### Search among films that contain titanium for a target ionisation energy

The ionisation energy of 8 films that contain titanium is calculated one by one with HSEsol in VASP 6.6.1 until one comes to 5.916 eV within 0.100 eV. Structures used here come from an earlier relaxation with PBE.

Earlier calculations give the band gap of each candidate, listed below.

| candidate | crystal structure | film | band gap (eV) |
|---|---|---|---|
| ZrTiO4(100) | I-4m2 | 5.9 Å | 4.1 |
| TiSiO4(010) | Pmn2_1 | 9.0 Å | 4.5 |
| TiO2(001) | P4_2/mnm | 4.5 Å | 2.9 |
| TiPtSi(110) | half-Heusler | 10.4 Å | 0.5 |
| CaTi2O5(010) | Pmmn | 17.6 Å | 4.5 |
| Rb2TiCl6(111) | Fm-3m | 11.8 Å | 3.5 |
| HfTiO4(100) | Pmn2_1 | 5.9 Å | 5.7 |
| TiBrCl(100) | P4/nmm | 11.5 Å | 2.8 |

The candidates are films that contain titanium. Earlier results for films that contain titanium indicate that a larger band gap mostly comes with a higher ionisation energy, and this guides which candidate is tried.

TiO2(001) comes first and gives 6.463 eV. The result exceeds the target. Next is TiBrCl(100), whose band gap is smaller at 2.8 eV, and it gives 5.884 eV. With this result the crystal meets the target of 5.916 eV, after two runs in all.